Adjusting biaxial strain in the (0001) plane to reach a target minimum direct gap for GaS (P6_3/mmc)

Using PBE+D3(BJ) in VASP 6.6.1, I search for the biaxial strain in the (0001) plane that gives GaS (P6_3/mmc) a minimum direct gap of 2.2 eV, with a tolerance of 0.1 eV. Calculations can be run at -2.25, -1.5, -0.75 and 0 %, but not at values in between or beyond these.

The run at 0 % comes first and gives 1.7 eV.
Because the first run, at the end of the range, gave a value that was too low, I could only move in one direction. I chose -0.75 % and obtained 1.9 eV.
Moving the same way again, I run at -2.25 %, since the last step did not go far enough. The result is 2.2 eV.
This result is close enough to the target of 2.2 eV, and I end the search after three runs.